**Finding the pressure that gives Cu6PtIr3 (P-6m2) a chosen change in volume per atom**

For Cu6PtIr3 (P-6m2), we search for the pressure that brings the change in volume per atom to -1.739 %, accepting any result within 0.100 %. All runs use PBEsol in GPAW. Runs are available at 2, 4, 6 and 8 GPa and at no other settings.

A first calculation at 2 GPa returns -0.860 %.

With the first run at a limit of the range and its value too high, the remaining choices all lie on one side. The run at 6 GPa yields -2.451 %.

The linear estimate from the last two runs is about 4.2 GPa. The nearest setting we can use is 4 GPa, and it gives -1.675 %.

That is within the tolerance, and the search stops here, after three runs in total.